The objective was a density of 5.761 g/cm³ (tolerance 0.010 g/cm³) for Y2HfO5 (Cmcm), adjusted through the biaxial strain in the (001) plane. Runs were done in VASP with PBEsol. The calculations could be set up at -1.2, 0, +1.2 and +2.4 % and at no other settings.

The search started at 0 %, which gave 5.954 g/cm³.

Because stretching a crystal usually lowers its density, and because the value so far was too high, the search continued with +1.2 %. This run gave 5.861 g/cm³.

A straight-line estimate through the last two results gave roughly +2.5 %. Rounded to the nearest available setting, +2.4 %, this yielded 5.766 g/cm³.

The tolerance was met, and the search ended here.